Here we search for the share of Sn replaced by Pb that brings the density of Sn (I4_1/amd) to 9.22 g/cm³ within 0.20 g/cm³, using PBEsol+SOC in VASP. The available settings are 0, 25, 50, 75 and 100 %, and no others can be used for a run.

The first run, at 100 %, gives 10.95 g/cm³. The first run used a setting at one end of the range, and its value came out too high. That leaves only settings on one side, so the next run uses 75 %, which gives 10.12 g/cm³. A straight line through the last two runs reaches the target at about 48 %. The nearest setting available is 50 %, and it gives 9.25 g/cm³. That is within the tolerance, and the search ends here.